Using PBEsol in CP2K 2026.2, the volume per atom was computed candidate by candidate to find, among 9 crystals that contain boron, one at 13.458 Å³ within 0.400 Å³. The following table contains the mean atomic mass of all candidates, which was known in advance.

```
candidate  structure  mean atomic mass (u)
Sc3InB         Pm-3m                  52.1
B3SbP2        Cmc2_1                  36.0
Nb4BP2C        P-3m1                  57.0
Al2BSbAs2         Cm                  56.1
Al2B3PN4        Imm2                  17.3
B4PN3          P-43m                  14.5
GaB2P3          P3m1                  30.7
NbB2          P6/mmm                  38.2
Nb4BTe2C       P-3m1                  81.2
```

Previous results on crystals that contain boron showed the mean atomic mass and the volume per atom mostly rising together, those with a higher mean atomic mass having a larger volume per atom. This guided the search.

The first candidate was Al2B3PN4, with a calculated volume per atom of 8.829 Å³.

The value lay below the target, and the search moved to a higher mean atomic mass. The candidate NbB2, with a mean atomic mass of 38.2 u, gave 9.130 Å³.

To raise the result, we selected Nb4BP2C, whose mean atomic mass of 57.0 u was higher, and obtained 13.748 Å³.

The search among crystals ended here, as this candidate matched the target within the tolerance.